At which biaxial strain in the (010) plane does the band gap of ZrMo2O8 (C2/c) come to 4.614 eV, within 0.004 eV? Calculations with HSE06@PBE in GPAW answer this. The crystal structures come from an earlier relaxation with a different method, PBE. Runs are possible at -3, -1.5, 0, +1.5 and +3 % only.

Starting at 0 %, the calculation gives 4.642 eV. The value is too high, and a single run gives no direction, so the next run uses -1.5 %. It yields 4.663 eV.

A straight line through the last two runs reaches the target at about +2.0 %. The nearest available setting is +1.5 %, and it gives 4.612 eV. This meets the target of 4.614 eV within the tolerance, so no further run follows.